For YNbO4 (P2_1), we look for the biaxial strain in the (001) plane that gives a volume per atom of 11.84 Å³ (within 0.02 Å³). Calculations with r2SCAN in VASP will tell us. The available settings are -3, -2, -1 and 0 %. No values in between can be computed here.

Our starting point is 0 %. There the value is 11.98 Å³. Physics tells us that stretching a crystal usually gives it more volume. The value is too high, so we step to -1 %. The result is 11.84 Å³. This is close enough to the target of 11.84 Å³. We stop here.